At which pressure the density of LaFeAsO (P4/nmm) reaches 7.43 g/cm³, within 0.02 g/cm³, is determined below by a series of WC calculations in SIESTA 5.4.2. The available runs are restricted to the settings 0, 2, 4 and 6 GPa.

Starting at 4 GPa, the calculation returns 7.29 g/cm³.

As the current value is too low and pressure raises the density, the search moves to 6 GPa. The result there is 7.43 g/cm³. This lies within the tolerance, and the search is complete after two runs.